Which share of O replaced by S gives TaNbW2O8 (Cmm2) a density of 8.300 g/cm³, to within 0.100 g/cm³? Calculations with PBE in CP2K are used to find out. Consider only 0, 25, 62.5, 87.5 and 100 %, since runs at any other setting are not possible here.

The first run, at 87.5 %, gives 6.558 g/cm³.

Since the value is too low and one run does not fix the direction, a second point is taken at 100 %. It gives 6.277 g/cm³.

A linear estimate based on the last two runs gives about 10 %. At 0 %, the nearest available setting, the result is 9.148 g/cm³.

A straight line through the last two runs reaches the target at about 30 %. The nearest available setting is 25 %, which gives 8.330 g/cm³.

The value is accepted. In total, four runs were made.